The target is a degree of spin polarisation near the Fermi level of 61 %, within 2 %, among 11 crystals that contain palladium. Each candidate is calculated in turn with optB86b-vdW, using VASP.

Known values of the mean nearest-neighbour distance from earlier calculations are collected for all candidates here.

```
candidate     structure  mean nearest-neighbour distance (Å)
Fe2PdPt          P4/mmm                                2.665
MnNiPdPt           Pmmm                                2.652
Zr2FePd3           R-3m                                2.694
FePd          CsCl type                                2.615
InCoAgPd           P3m1                                2.688
MnFePd6          P4/mmm                                2.720
FeNiPdPt           Pmmm                                2.638
MnPdSb     half-Heusler                                2.671
CoNiPdPt           Pmmm                                2.615
MnGaPd2         Heusler                                2.658
FeCo2Pd            P2/m                                2.563
```

Among crystals that contain palladium, a larger mean nearest-neighbour distance has mostly gone with a lower degree of spin polarisation near the Fermi level in earlier results, and the search uses this to choose.

InCoAgPd comes first. Its degree of spin polarisation near the Fermi level is 51 %. Since the result falls short of the target, MnPdSb follows, its mean nearest-neighbour distance being smaller at 2.671 Å. The result is 60 %. Here the crystal that was looked for is found, and no further candidates are needed.